The search looked for a work function of 4.13 eV, within 0.04 eV, among 9 films with (100) faces. Each candidate was calculated in turn in GPAW 26.7.0 at the PBEsol level.

Below, each candidate is listed with its mean nearest-neighbour distance, taken from earlier calculations.

```
candidate,crystal structure,film,mean nearest-neighbour distance (Å)
ZrCuSiP(100),P4/nmm,5.3 Å,2.4341
LaRu2Si2(100),I4/mmm,6.3 Å,2.5232
CuSe2(100),Pnnm,12.4 Å,2.3863
CeRu2Si2(100),I4/mmm,6.2 Å,2.5004
NbAs2(100),C2/m,8.1 Å,2.6121
Ba3Al2Si2(100),Immm,4.3 Å,2.8042
BaNiS2(100),P4/nmm,10.8 Å,2.4424
GeSn(100),C2/m,8.1 Å,2.6595
NbS2(100),rutile,9.0 Å,2.3663
```

In earlier results for films with (100) faces, those with a larger mean nearest-neighbour distance tended to have a smaller work function. Candidates were chosen with this in mind.

The search began with Ba3Al2Si2(100), which gave 2.50 eV.

The result was too low, so a crystal with a smaller mean nearest-neighbour distance was taken next: LaRu2Si2(100), whose mean nearest-neighbour distance is 2.5232 Å. It gave 4.15 eV.

The search ended here, since this was the crystal that had been sought.